## Targeting a prescribed volume per atom of ZrHfO4 (Pmmn) via the biaxial strain in the (001) plane

We determine the biaxial strain in the (001) plane at which the volume per atom of ZrHfO4 (Pmmn) reaches 11.697 Å³ within 0.030 Å³, using PBE calculations in VASP 6.6.1. Calculations are available only at the following settings: -1.6, -0.8, 0, +0.8 and +1.6 %.

At -0.8 %, the initial calculation yields 11.242 Å³.

The result so far is too low. Given that stretching a crystal usually gives it more volume, +0.8 % is chosen next and yields 11.531 Å³.

From a straight line through the last two runs, the target lies at about +1.72 %. The run at +1.6 %, the closest available setting, gives 11.681 Å³.

With this result inside the tolerance, the search concludes after three runs.

The complete run sequence, in order of execution, is given below.

```
strain (%)  volume per atom (Å³)
-0.8                      11.242
0.8                       11.531
1.6                       11.681
```